**Finding the biaxial strain in the (001) plane that gives TaWC (C2/m) a target volume per atom**

At which biaxial strain in the (001) plane does the volume per atom of TaWC (C2/m) come to 13.178 Å³, within 0.040 Å³? To answer this, PBE calculations are run in GPAW at several settings. Only the settings -3.6, -2.4, -1.2 and 0 % can be computed.

The first run, at 0 %, gives 13.265 Å³. The current result is too high. Since stretching a crystal usually gives it more volume, the next setting is chosen on the side that corrects this, which is -2.4 %. It gives 12.841 Å³. The target lies between the results at -2.4 % and 0 %, so the next run is at -1.2 %, between the two. It gives 13.047 Å³. At this point the search stops with no match. The results for -1.2 % and 0 % enclose the target of 13.178 Å³, but both lie outside the tolerance, and no setting exists between them. The closest result belongs to 0 %, which gives 13.265 Å³. A straight line through the two results meets the target at about -0.5 %.